Picking a crystal from the crystals of space group R3m that contain selenium by its maximum zone-centre phonon frequency without LO shift

Target: a maximum zone-centre phonon frequency without LO shift of 335.3 cm⁻¹, within 10.0 cm⁻¹, among 10 crystals of space group R3m that contain selenium. Calculations are PET-MAD-S 1.6 in UPET 0.3.1, one candidate per run.

The mean nearest-neighbour distance for every candidate is known from previous runs. Here they are:

```json
[
  {"candidate": "Mg4CdSe5", "mean nearest-neighbour distance (Å)": 2.5834},
  {"candidate": "NaBiTeSe", "mean nearest-neighbour distance (Å)": 3.0400},
  {"candidate": "Cd3HgTe3Se", "mean nearest-neighbour distance (Å)": 2.7764},
  {"candidate": "Mg2BeCd4Se7", "mean nearest-neighbour distance (Å)": 2.5291},
  {"candidate": "Mg5Se2S3", "mean nearest-neighbour distance (Å)": 2.4806},
  {"candidate": "CdSnTeSe", "mean nearest-neighbour distance (Å)": 2.9296},
  {"candidate": "MgPb3Te2Se2", "mean nearest-neighbour distance (Å)": 3.0385},
  {"candidate": "Zn4CdSe2S3", "mean nearest-neighbour distance (Å)": 2.3851},
  {"candidate": "GaIn6Te6Se", "mean nearest-neighbour distance (Å)": 3.0428},
  {"candidate": "MgHgTeSe", "mean nearest-neighbour distance (Å)": 2.7004}
]
```

Previous results for crystals of space group R3m that contain selenium link a larger mean nearest-neighbour distance with a lower maximum zone-centre phonon frequency without LO shift in most cases, and I choose the next candidate with that in mind. Starting with Mg5Se2S3, I get a maximum zone-centre phonon frequency without LO shift of 396.4 cm⁻¹. The result is above the target, so I picked Mg4CdSe5, with a larger mean nearest-neighbour distance of 2.5834 Å. Result: 330.9 cm⁻¹. That matches 335.3 cm⁻¹ within tolerance, so I have my crystal.